Calculations with PBE, performed in VASP, are used to locate the share of Ge replaced by Si at which TiNiGe (Pnma) has a mean nearest-neighbour distance of 2.4127 Å, within 0.0030 Å. Within this study, a crystal can be computed at 0, 25, 50, 75 and 100 % only.

An initial run is made at 50 %, and it gives 2.4223 Å. Because the value is above the target and its trend is not yet known, the next run is placed at 25 %. It gives 2.4368 Å.

The two latest results, joined by a straight line, suggest about 67 %. At 75 %, the closest available value, the calculation gives 2.4122 Å. The value is acceptably close to 2.4127 Å, and no further runs are required.

The runs described above are gathered here in a single table, arranged in the order of their execution.

```
share replaced (%)	mean nearest-neighbour distance (Å)
50	2.4223
25	2.4368
75	2.4122
```